The aim was to identify, among 15 crystals of space group P-3m1, a crystal whose density of states near the Fermi level equals 0.99 states/eV per atom to within 0.03 states/eV per atom. Calculations at the r2SCAN level were run with Quantum ESPRESSO for one candidate at a time. The crystal structures had been relaxed beforehand with PBE.

The mean atomic mass was available for every candidate in advance and is tabulated below.

```
candidate  mean atomic mass (u)
CrRe2                     141.5
CoIr2Si6                   68.0
FePt5                     171.9
ScTaS2                     72.5
CoNi2Si6                   38.3
Ti3CN2                     30.6
ZrWN2                      75.8
FeNi5                      58.2
WMoN2                      77.0
Ba2ZrVS6                   60.9
CoRu                       80.0
MgHg2N2                    90.7
Ni2PtSi6                   53.4
Ni2RuSi6                   43.0
Ni2IrSi6                   53.1
```

In earlier results for crystals of space group P-3m1, candidates with a higher mean atomic mass mostly showed a higher density of states near the Fermi level as well. The search is directed accordingly.

For Ba2ZrVS6, calculated first, the result was 0.25 states/eV per atom. The value falls short of the target. Accordingly, CrRe2, whose mean atomic mass is higher at 141.5 u, was calculated next and yielded 0.99 states/eV per atom. The target of 0.99 states/eV per atom is thus met within the tolerance, and the search is concluded after two runs.